The question is which of 11 crystals of space group Cmcm has a band gap of 2.30 eV, within 0.10 eV. The band gap is calculated for one candidate at a time with PBEsol in Quantum ESPRESSO. The mean nearest-neighbour distance of each candidate, known from earlier calculations, is listed in the table below.

| candidate | mean nearest-neighbour distance (Å) |
|---|---|
| CaZrO3 | 2.14 |
| MgGeO3 | 1.94 |
| BaZnSO | 2.27 |
| MgCrO4 | 1.71 |
| Li2SO4 | 1.63 |
| InSb | 2.99 |
| Au2SiP2 | 2.28 |
| Ta3Mo | 2.78 |
| WMoO5 | 1.86 |
| SrLi2TaNbO7 | 2.02 |
| CuSe | 2.34 |

Earlier results for crystals of space group Cmcm show that those with a larger mean nearest-neighbour distance mostly have a smaller band gap. This was used to guide the choice of candidates. WMoO5 is calculated first, and its band gap comes out as 0.00 eV. Too low a value is found, so the search moves to a smaller mean nearest-neighbour distance. For Li2SO4, with 1.63 Å, 6.23 eV is obtained. Fitting a straight line to the last two results gives a mean nearest-neighbour distance of about 1.78 Å. So MgCrO4 is next, at 1.71 Å. Its result is 2.35 eV. This crystal is therefore the one that was sought, and the search ends after three runs.